## Which of the crystals that contain lanthanum has the wanted bulk modulus?

The task is to find, among 12 crystals that contain lanthanum, a crystal whose bulk modulus is 58.35 GPa, to within 5.00 GPa. Each candidate is calculated in turn with PBE in the unnamed code.

The following table shows the formation energy of the candidates, as found in earlier calculations.

```
candidate     structure  formation energy (eV/atom)
LaAl3O6              R3                      -2.987
La4Se3S           Pm-3m                      -2.024
La2MgIn9          P-3m1                      -0.316
LiLaZrTiO6         P2/m                      -3.033
LaAl3Pd            I4mm                      -0.714
KLaNb2O6         P4/mmm                      -2.728
La4Sb2BrClF4       Pmm2                      -2.638
LaZnSbSe         P4/nmm                      -0.949
LaY4N5             R-3m                      -1.587
La4Te3N2           Pnnm                      -1.562
La2FeCoSi2        P-4m2                      -0.644
LaSc3N4            Cmmm                      -1.553
```

Earlier results for crystals that contain lanthanum show that those with a higher formation energy mostly have a lower bulk modulus, and this guides the choice of candidates.

We begin with La4Se3S. Its bulk modulus comes out as 71.56 GPa.

Too high. LaY4N5, with a higher formation energy of -1.587 eV/atom, comes next. It yields 149.95 GPa.

The rule of thumb does not hold for LaY4N5, whose result lies further from the target. Clearly more than the formation energy counts here, and we continue. Since the value is too high, the search moves to a higher formation energy: La2MgIn9 (-0.316 eV/atom), giving 45.27 GPa.

A straight line through the last two results puts the target at a formation energy of about -0.475 eV/atom. Of the remaining candidates, La2FeCoSi2 comes nearest, with -0.644 eV/atom, and gives 56.13 GPa.

This matches the target within the tolerance, so this crystal is the one we were looking for.